## Thickness of a film with (100) faces and the band gap of Zn2AgBO4 (I-42m)

Calculations with PBEsol in VASP show at which thickness of a film with (100) faces the band gap of Zn2AgBO4 (I-42m) comes to 0.66 eV, within 0.02 eV. Only the settings 4.7, 7.1, 9.5 and 11.8 Å are available for runs.

First, a run at 9.5 Å. It gives 0.70 eV.

This is too high. One run does not show which way to go. So a second run is made at 7.1 Å. It gives 0.74 eV.

The direction was wrong. A run at 11.8 Å, on the other side, gives 0.65 eV.

The value falls within the tolerance. The search took three runs in all.